The elastic constant C13 across elemental crystals and the choice of a candidate

The task is to identify, among 12 elemental crystals, a crystal whose elastic constant C13 equals 36.7 GPa within 8.0 GPa. Calculations are performed with r2SCAN in the unnamed plane-wave code for one candidate at a time. The following table lists the volume per atom of each candidate, as known from earlier calculations.

| candidate | structure | volume per atom (Å³) |
|---|---|---|
| Sc | hcp | 24.913 |
| Ti | P6/mmm | 17.014 |
| Re | hcp | 14.696 |
| Ti | hcp | 17.301 |
| Si | R-3 | 18.183 |
| Al | hcp | 16.027 |
| Ag | P6_3/mmc | 17.293 |
| Pt | fcc | 15.292 |
| C | I4/mmm | 5.957 |
| Sn | R-3 | 31.465 |
| Ge | P6_3/mmc | 22.810 |
| Lu | hcp | 29.007 |

Earlier results for elemental crystals show that those with a larger volume per atom mostly have a lower elastic constant C13, and this guides the choice of the next candidate.

We begin with Sn, and the calculation gives 22.1 GPa. This is too low, so the next candidate should have a smaller volume per atom. We choose Lu, whose volume per atom is 29.007 Å³, and obtain 20.1 GPa. The calculation for Lu does not follow the rule of thumb and leaves the value further from the target. The volume per atom is therefore not the sole factor, and the search continues. Because the last result is too low, we move to Sc, whose volume per atom of 24.913 Å³ is smaller. The calculation yields 28.6 GPa. The straight line through the last two results hits the target near 21.012 Å³ in volume per atom. Of the crystals left, Ge is nearest, with 22.810 Å³. It comes out at 22.0 GPa. With Ge the value moved in the wrong direction, so the volume per atom alone does not decide the result. Nevertheless, the search is continued. Since the result lies below the target, we turn to a crystal with a smaller volume per atom, namely Si at 18.183 Å³. It gives 40.8 GPa. With this value inside the tolerance, the crystal sought has been found, and the search ends after five runs.